**Selection of a crystal with a target density from crystals that contain aluminium**

Among 13 crystals that contain aluminium, a crystal is sought whose density equals 11.9 g/cm³ to within 0.1 g/cm³. Candidates are calculated one after the other with MACE-MPA-0 in MACE 0.3.16.

The following table gives the mean atomic mass of every candidate, which is known in advance.

| candidate | structure | mean atomic mass (u) |
|---|---|---|
| AlIn3P3N | P3m1 | 59.80 |
| LiAl5O8 | Pmna | 19.27 |
| ScAl2GaO6 | P-3m1 | 26.46 |
| YAl6GaN8 | C2/m | 27.04 |
| AlGa4In3O12 | R3 | 42.12 |
| AlGaCu2S4 | I-4 | 44.00 |
| ScAlAs2 | Pnma | 55.45 |
| LuYAl2O6 | Imm2 | 41.38 |
| Al2GaP3 | Cm | 36.10 |
| Al2CoPt2 | Imm2 | 100.61 |
| Y3Al3NiPd2 | P-6 | 68.80 |
| Al5CoAg | Cm | 43.10 |
| HfAl3 | Cu3Au type | 64.86 |

Among crystals that contain aluminium, a higher mean atomic mass has mostly gone with a higher density in earlier results, and the search makes use of this. The first candidate is AlIn3P3N, whose density comes out as 4.5 g/cm³. With the value too low, Al2CoPt2 is chosen next for its higher mean atomic mass of 100.61 u. Its result is 11.9 g/cm³. This crystal is the one looked for, and no further candidates need to be examined.